A lattice parameter c of 4.77 Å, within 0.01 Å, is targeted for YGaN2 (P-4m2) by varying the pressure. All runs were made in VASP with r2SCAN. Only a fixed set of settings can be used for the runs, namely 0, 2.5, 5 and 7.5 GPa.

The initial run was done at 5 GPa and yields 4.80 Å. The value so far is too high. Since pressure usually shortens the lattice parameters, the next run uses 7.5 GPa, which gives 4.77 Å. That lies within the tolerance, and no further runs were needed.